**Crystals that contain carbon: screening by longitudinal speed of sound**

Which of 10 crystals that contain carbon has a longitudinal speed of sound of 7.2 km/s, within 0.1 km/s? To answer this, the longitudinal speed of sound is computed for each candidate in turn, with PET-OMat-S in UPET. For each candidate, the mean atomic mass is known in advance. The values are:

| candidate | structure | mean atomic mass (u) |
|---|---|---|
| Re3SnC | Pm-3m | 138 |
| WC | WC type | 98 |
| TiWC | P3m1 | 81 |
| Si9C | R3m | 26 |
| TiTa3Nb2C3 | Cm | 90 |
| HfCrCN | P3m1 | 64 |
| InSiCN | P3m1 | 42 |
| HfWMoC2 | R3m | 96 |
| VW2CN2 | Amm2 | 76 |
| Hf6VSiC4 | P-6m2 | 100 |

Earlier results for crystals that contain carbon show that a higher mean atomic mass mostly goes with a lower longitudinal speed of sound. This tendency guided the choice of candidates. InSiCN is calculated first and gives 7.4 km/s. This result is too high, so a crystal with a higher mean atomic mass is taken next: HfCrCN, with 64 u. It gives 7.1 km/s. As the result lies within the tolerance, the search ended with this crystal.